## How the biaxial strain in the (0001) plane changes the maximum atomic spin moment of Sr3CdIrO6 (R-3c)

Which biaxial strain in the (0001) plane gives Sr3CdIrO6 (R-3c) a maximum atomic spin moment of 0.24 μB? We accept any result within 0.02 μB. To find out, we run LDA calculations in VASP 6.6.1. Only the following settings can be chosen for a run: -0.8, 0, +0.8 and +1.6 %.

Our starting point is 0 %. There the calculation gives 0.29 μB. This value is too high. One run does not tell us which way to go. So we make a second run at −0.8 %, which gives 0.21 μB. Look at −0.8 % and 0 %. No other setting lies between them. The target of 0.24 μB falls between their results. But both results miss the tolerance. So the search ends with −0.8 % as the closest, at 0.21 μB. Drawing a straight line between the two results gives about −0.50 %.